### The formation energy across crystals that contain vanadium: a search for a set value

The task is to find which of 12 crystals that contain vanadium has a formation energy of -1.771 eV/atom, within 0.080 eV/atom. The formation energy is calculated for one candidate at a time with PBEsol in Quantum ESPRESSO.

The following table lists the mean atomic mass, already known, for each candidate.

```
candidate,mean atomic mass (u)
Ti2NbVS8 (Pmmm),41
ZrVC (R3m),51
V4CN3 (Cmmm),32
NbVCN (P-6m2),42
NaVNiO4 (Cmcm),28
VAl2BiO6 (R3),41
ZrTiVC2 (R3m),43
VSnH (P-6m2),57
VRu (CsCl type),76
Hf2Ti2VN5 (I4/mmm),57
YVO4 (I4_1/a),34
Nb3VC2N2 (P3m1),48
```

Among crystals that contain vanadium, a higher mean atomic mass has in earlier results mostly gone with a higher formation energy, and the choice is made accordingly.

The first calculation, for NbVCN, gives -0.764 eV/atom. Since the value exceeds the target, the search moves to a lower mean atomic mass and takes NaVNiO4 (28 u). Its result is -1.816 eV/atom. The value is within the tolerance of the target, so this is the crystal that was looked for, and two runs were needed.